Suppose we need MoN (P6_3mc) with a volume per atom of 10.26 Å³, within 0.01 Å³. Which biaxial strain in the (0001) plane achieves this? Calculations with SevenNet-l3i5 in SevenNet will tell. Calculations are available only at the following settings: 0, +0.75, +1.5 and +2.25 %.

Starting at +1.5 %, the calculation yields 10.43 Å³.

So far the result is too high. We know that stretching a crystal usually gives it more volume. Following that, the next run uses +0.75 % and yields 10.35 Å³.

Fitting a straight line to the last two results puts the target at roughly −0.09 %. Running at 0 %, the nearest setting, gives 10.26 Å³.

Since this result is within the tolerance of the target, no further run is needed.